Search for the strain along [0001] under uniaxial stress that sets the transverse strain of Si7Ge (R3m)

We determine, with Tersoff calculations in LAMMPS, the strain along [0001] under uniaxial stress that brings the transverse strain of Si7Ge (R3m) to 0.6 % within 0.1 %. Calculations are available only at -3, -1.5, +1.5 and +3 %.

The search begins at +1.5 %, with a result of −0.3 %.

The value so far is too low. Since a crystal that is stretched in one direction usually shrinks across it, the next setting is −3 %, which gives 0.6 %. With 0.6 % at −3 %, the target of 0.6 % is met after two runs.